**Crystals of space group I4/mmm screened for longitudinal speed of sound**

Target: a longitudinal speed of sound of 3.122 km/s, within 0.100 km/s. Candidates: 9 crystals of space group I4/mmm. Method: SevenNet-l3i5 in SevenNet, one candidate per run.

Values of mean nearest-neighbour distance for each candidate, from earlier calculations, are listed below.

```
candidate,mean nearest-neighbour distance (Å)
Hf2TiN2O,2.20
TiIn2Co5N2,2.10
Ba5Se4O,3.07
Ca5Te4O,2.81
Ti2N2O,1.90
SnPb4Se5,3.08
ZrH2,2.09
Mn5CoPt2,2.60
K2CaF4,2.33
```

Among crystals of space group I4/mmm, a larger mean nearest-neighbour distance has mostly been found together with a lower longitudinal speed of sound in earlier results. This trend is used to select candidates.

1. First run: TiIn2Co5N2, with a longitudinal speed of sound of 5.896 km/s.
2. Too high. Moving to a larger mean nearest-neighbour distance, the next run is Ca5Te4O (mean nearest-neighbour distance 2.81 Å), with a result of 3.809 km/s.
3. Fitting a straight line to the last two points, the target corresponds to a mean nearest-neighbour distance near 3.04 Å. Ba5Se4O, at 3.07 Å, is the nearest candidate left and yields 3.510 km/s.
4. Since the value is above the target, SnPb4Se5 is chosen next for its larger mean nearest-neighbour distance of 3.08 Å. It yields 3.143 km/s.

The crystal therefore matches the target, and no further candidates are needed.